Selecting a crystal from crystals that contain tantalum by its formation energy

In this section I try to find which of 13 crystals that contain tantalum has a formation energy of −1.361 eV/atom to within 0.100 eV/atom, calculating the formation energy of one candidate after another with LDA in SIESTA 5.4.2. For each candidate, the mean atomic mass is already known, as shown in the table below.

```
candidate,mean atomic mass (u)
Ta3W5 (Pmmm),182.8
Ta4CN3 (Cmmm),97.2
TaCu (WC type),122.2
TaCo6W (P-6m2),89.8
Ta2MoN3 (P-6m2),83.3
TaRuN2 (P3m1),77.5
Ta2CuW (P4/mmm),152.3
Ba2ScTaO6 (P4/mmm),59.7
TaTe2 (C2/m),145.4
TaNbP2 (Imm2),84.0
TaVO4 (Cmmm),49.3
TaNbO5 (I4mm),50.6
TaNb2CN2 (Immm),67.8
```

Among crystals that contain tantalum, previous results suggest that when the mean atomic mass is higher, the formation energy is mostly higher too, so this relation was used to select candidates.

Starting with TaCu, the formation energy comes out as 0.267 eV/atom. As this is too high, a crystal with a lower mean atomic mass was needed, so TaNb2CN2 (mean atomic mass of 67.8 u) came next and gave −1.317 eV/atom. As this falls within the allowed deviation from −1.361 eV/atom, this crystal is the one that was sought, and the search stopped here.